A crystal with a target band gap among crystals of four elements

A band gap of 4.6 eV, within 0.2 eV, is the target. The 12 candidates are crystals of four elements, and each is calculated individually with r2SCAN0 in VASP. The geometries used here come from an earlier relaxation with PBEsol. The mean atomic mass of each candidate is already known and listed below.

```
candidate          mean atomic mass (u)
YScGaN3 (Imm2)                    40.93
CdHgTeSe (R3m)                   129.89
Ba2ZrSnO6 (Fm-3m)                 58.06
Ba4Si3GeO12 (P1)                  44.91
BaTi2PbO6 (R3m)                   53.63
Mg2SiSnO6 (R3)                    29.14
Ti2ZnNiO6 (R3)                    31.58
YScInN3 (Imm2)                    48.45
Mg2HgTe2S (P3m1)                  89.41
HfTiGe2O8 (P-1)                   41.63
LiTa2AuO6 (R3)                    66.18
Zn2HgTe2S (P3m1)                 103.10
```

Within crystals of four elements, earlier results show a trend. Those whose mean atomic mass is higher mostly have a band gap that is smaller. This trend guides which candidate is taken next.

The first candidate, Ba4Si3GeO12, gives 7.1 eV.

Since the result is too high, Mg2HgTe2S is chosen next for its higher mean atomic mass of 89.41 u. It yields 2.4 eV.

A straight line through the last two results puts the target at a mean atomic mass of about 68.58 u. Of the crystals left, LiTa2AuO6 comes nearest (66.18 u) and gives 3.9 eV.

A straight line through the last two points indicates a mean atomic mass of about 55.34 u, and BaTi2PbO6, whose mean atomic mass of 53.63 u is the nearest among the rest, returns 4.6 eV.

With this result, the target of 4.6 eV is met within the tolerance. The crystal sought has thus been found.